At what biaxial strain in the (001) plane does the Fermi velocity of NbNi3 (I4/mmm) reach 3.945 ×10⁵ m/s, to within 0.010 ×10⁵ m/s? Calculations with vdW-DF-cx in SIESTA answer the question. The crystal structures had already been relaxed with r2SCAN before these calculations were made. Only certain settings are open to the calculations here, namely -1.5, -0.75, 0, +0.75 and +1.5 %.

The opening run is made at 0 % and returns 3.974 ×10⁵ m/s.

This is above the target, but one run alone cannot say in which direction to move. A second run at +0.75 % gives 3.920 ×10⁵ m/s. The search ends without a match. The target of 3.945 ×10⁵ m/s lies between the results for 0 % and +0.75 %, which are neighbouring settings, but neither comes within the tolerance. The closer of the two is +0.75 %, at 3.920 ×10⁵ m/s, and a straight line between the two results would reach the target at about +0.40 %.